## Tuning of the Poisson's ratio of ZnS (zinc blende) by share of Zn replaced by Cd

At which share of Zn replaced by Cd does the Poisson's ratio of ZnS (zinc blende) come to 0.3405, within 0.0030? This is answered by PBE calculations carried out in VASP 6.6.1. The settings available for runs are limited to 0, 25, 50, 75 and 100 %.

The first run, at 100 %, gives 0.3545. A result above the target was obtained at the very first setting, which lay at one end of the range. Only one direction was therefore left open, and 50 % was run next, giving 0.3277. A linear estimate from the last two runs puts the target near 74 %. At 75 %, the closest setting available, 0.3418 is obtained. With this, 0.3405 is matched within the tolerance after three runs, and the search is closed.